Setting the ionisation energy of MoS2 (P6_3/mmc) by way of the number of layers

The aim is to find the number of layers at which MoS2 (P6_3/mmc) has an ionisation energy of 5.586 eV, to within 0.030 eV. The runs use r2SCAN in VASP 6.6.1. The crystal structures were relaxed beforehand with PBE+D3(BJ). Only a fixed set of settings can be run here: 1, 2, 3 and 4 layers.

A first run at 3 layers comes out at 5.473 eV. That falls short of the target. A second run at 1 layer should show the direction, and it gives 6.107 eV.

With 1 layer and 3 layers on opposite sides of the target, the next run is at 2 layers, which gives 5.602 eV. That is within the tolerance, so the search stops here.

All runs described above, in the order they were made:

```
layers,ionisation energy (eV)
3,5.473
1,6.107
2,5.602
```